Search across crystals that contain silicon for a given density

The aim is to find, among 15 crystals that contain silicon, one with a density of 4.55 g/cm³ within 0.20 g/cm³. Candidates are calculated one by one using RPBE in Quantum ESPRESSO 7.5.

The mean atomic mass of each candidate is already known and is listed below.

| candidate | mean atomic mass (u) |
|---|---|
| MoSi2 (I4/mmm) | 50.7 |
| SiO2 (rutile) | 20.0 |
| NiSi2 (fluorite) | 38.3 |
| Si2Sn (Imma) | 58.3 |
| Si5Ge3 (P-43m) | 44.8 |
| CrMoSi2 (P2_1) | 51.0 |
| Zr3HfSi4S4 (I4mm) | 57.7 |
| SiC (zinc blende) | 20.0 |
| VCrSi2 (P2_1) | 39.8 |
| SiGe (zinc blende) | 50.4 |
| ZrCo2Si2 (I4/mmm) | 53.1 |
| HfSiS (P4/nmm) | 79.5 |
| LaFePtSi2 (I-4m2) | 89.2 |
| NiSiGe (half-Heusler) | 53.1 |
| ZrSiO4 (I-4m2) | 30.6 |

The choice of candidate is guided by earlier results for crystals that contain silicon: in these, the mean atomic mass and density mostly rise together, so a higher mean atomic mass points to a higher density.

The calculation for MoSi2, the first candidate, yields a density of 6.16 g/cm³.

Since the value is too high, ZrSiO4 is tried next because of its lower mean atomic mass of 30.6 u. Its result is 4.28 g/cm³.

A linear estimate from the last two results suggests a mean atomic mass of roughly 33.5 u. The nearest remaining candidate is NiSi2, at 38.3 u, which yields 4.66 g/cm³.

This is the crystal the search was looking for, so it ends here.